### Adjusting the electron affinity of CdSe (zinc blende) by thickness of a film with (110) faces

This section describes a search for the thickness of a film with (110) faces that brings the electron affinity of CdSe (zinc blende) to 4.22 eV, within 0.03 eV. All runs use revPBE in GPAW. The crystal structures used in these calculations had previously been relaxed with PBE. The set of admissible settings is restricted to 4.4, 6.6, 8.8 and 11 Å.

Starting at 11 Å, the value obtained is 4.32 eV.
At the extreme setting used first, the computed value is too high. The remaining settings lie on a single side, and 6.6 Å is taken next. It gives 4.04 eV.
As the values at 6.6 Å and 11 Å lie on either side of the target, 8.8 Å is taken as the next setting, with the result 4.23 eV.
This result is within the tolerance, and the search ends after three runs.